Searching crystals that contain bismuth for a given formation energy

Among 11 crystals that contain bismuth, we look for one with a formation energy of −0.9415 eV/atom ± 0.0500 eV/atom. Candidates are calculated one by one with PBEsol in GPAW.

Known mean nearest-neighbour distances of the candidates, from earlier calculations:

| candidate | mean nearest-neighbour distance (Å) |
|---|---|
| BiSbSe3 (C2) | 2.711 |
| SrCuBiS3 (Cmcm) | 2.536 |
| Mg6Bi3As (Cm) | 2.813 |
| In2CuBiSe2 (I-4m2) | 2.583 |
| NbSn2BiO6 (P4/mmm) | 2.203 |
| FePb2BiO6 (P4/mmm) | 2.111 |
| GeBiSbS4 (I-4m2) | 2.703 |
| Sr4BiSb (I4mm) | 3.363 |
| InBiTeO (P4/nmm) | 2.732 |
| AgMo2BiO8 (I-4) | 1.889 |
| Bi3Sb (Pm) | 3.019 |

Since earlier results for crystals that contain bismuth mostly pair a larger mean nearest-neighbour distance with a higher formation energy, the search is guided by the mean nearest-neighbour distance. For Bi3Sb, the first candidate, the formation energy is 0.0081 eV/atom. Since the value is too high, the next candidate has a smaller mean nearest-neighbour distance: NbSn2BiO6, with 2.203 Å. Result: −1.3753 eV/atom. The last two results give a linear estimate of about 2.459 Å for the mean nearest-neighbour distance. Among the rest, SrCuBiS3 (2.536 Å) is nearest. It gives −0.9570 eV/atom. The target of −0.9415 eV/atom is met by SrCuBiS3, at −0.9570 eV/atom.